**Selecting a crystal with a set minimum direct gap from crystals that contain zirconium**

Which of 12 crystals that contain zirconium has a minimum direct gap of 0.4 eV, within 0.1 eV? Candidates are calculated one at a time with revTPSS in VASP. Structure relaxation was done separately, with PBE.

Each candidate is listed with its known mean atomic mass:

| candidate | structure | mean atomic mass (u) |
|---|---|---|
| ZrAl2PbO6 | R32 | 44.8 |
| Ba2ZrTiO6 | Fm-3m | 51.0 |
| K2ZrZnSe4 | F-43m | 68.8 |
| Zr3HfS8 | Pmm2 | 59.1 |
| Ba3Zr2HfO9 | P-3m1 | 61.1 |
| ZrTiSe4 | P2_1/m | 75.8 |
| ZrTiO4 | P2_1 | 33.8 |
| ZrTiPb2O6 | P4mm | 64.9 |
| Zr2HfGeO8 | P-42m | 46.8 |
| ZrTi2Pb3O9 | Pmm2 | 63.5 |
| ZrTiPb2O6 | R3m | 64.9 |
| Mg2ZrGeO6 | R3 | 30.8 |

Among crystals that contain zirconium, earlier results show that a higher mean atomic mass mostly goes with a smaller minimum direct gap. This guides the choice of candidates.

1. The search starts with Mg2ZrGeO6, whose minimum direct gap comes out as 4.0 eV.
2. Since the value is too high, the next candidate is ZrTiSe4, whose mean atomic mass is higher (75.8 u). Result: 0.4 eV.

The search stops here, since this crystal matches 0.4 eV.